Calculations with PET-OMAD-S, run in UPET 0.3.1, were used to find the pressure that brings the lattice parameter a of TiH2 (fluorite) to 4.3320 Å, allowing a deviation of 0.0030 Å. For this question the available runs cover 0, 2, 4 and 6 GPa only.

A first calculation at 6 GPa returns 4.3128 Å.
The value so far is too low, and since pressure usually shortens the lattice parameters, the next setting to try is 2 GPa, which gives 4.3508 Å.
A straight line through the last two runs reaches the target at about 4.0 GPa. The nearest available setting is 4 GPa, which gives 4.3301 Å.
The result lies within the allowed deviation from the target, so the search ends after three runs.